Among 13 crystals that contain nitrogen, one is to be found whose longitudinal speed of sound equals 6.048 km/s within a tolerance of 0.100 km/s. The candidates are calculated one after another, with MACE-MPA-0 in MACE 0.3.16.

Earlier calculations give the volume per atom of the candidates, which is tabulated below.

| candidate | volume per atom (Å³) |
|---|---|
| Nb2WCN2 (P3m1) | 10.739 |
| Ti4CrMoN6 (C2/m) | 9.404 |
| TiAlN2 (P-4m2) | 11.261 |
| TaV2CN2 (Amm2) | 9.676 |
| Ta4Nb2C2N (P1) | 13.897 |
| ZrCrN2 (P4/mmm) | 10.734 |
| HfTi2NbN4 (P4/mmm) | 10.573 |
| ZrHf4N5 (R-3m) | 11.775 |
| YAlGaN3 (Cm) | 13.028 |
| Ta5Nb5N12 (P321) | 11.280 |
| ZrHf2Si2GeN8 (C2) | 12.289 |
| TaCrMo2N4 (P-6m2) | 9.948 |
| Ge4SN4O (Cm) | 14.817 |

Earlier results for crystals that contain nitrogen show that those with a larger volume per atom mostly have a lower longitudinal speed of sound. This is used to guide the choice of the next candidate.

The first candidate is Nb2WCN2, and its longitudinal speed of sound is found to be 7.053 km/s. As the result is too high, ZrHf2Si2GeN8 is taken next, its volume per atom of 12.289 Å³ being larger. The calculation gives 6.093 km/s. The search is concluded here, as this crystal gives the required value.